The search looks among 13 crystals that contain sulfur for one with a minimum direct gap of 2.03 eV ± 0.08 eV. Candidates are calculated one by one with PBEsol0 in PySCF 2.15.1. All calculations used structures relaxed beforehand with PBE.

The following table gives the known mean atomic mass of every candidate.

```
candidate          mean atomic mass (u)
Ge2Sn2Te3S (Cm)                   99.69
Li3SbS4 (P-43m)                   33.85
Pb2SeS (Pmm2)                    131.36
Ge2SeS (Pmm2)                     64.07
CdS (wurtzite)                    72.23
Li2CuTeS3I (Cm)                   53.51
CuAg2TeS3Cl (Cm)                  67.31
Cd2HgS3 (P3m1)                    86.93
AlGaCu2S4 (P-3m1)                 44.00
CuAg2TeS3I (Cm)                   78.75
PbS (rock salt)                  119.63
Cd4SeS3 (Pmm2)                    78.10
SnPb3S4 (P4/mmm)                 108.57
```

Among crystals that contain sulfur, a higher mean atomic mass has mostly gone with a smaller minimum direct gap in earlier results, and the search uses this as a guide.

The first candidate is SnPb3S4, with a minimum direct gap of 0.97 eV. Below target, so the search moves to Cd4SeS3, with a lower mean atomic mass (78.10 u), and obtains 2.18 eV. The last two results, on a straight line, place the target near a mean atomic mass of 81.88 u. We take CuAg2TeS3I, the closest of the rest at 78.75 u, and obtain 2.04 eV. This crystal fits the requirement within the tolerance, which completes the search after three runs.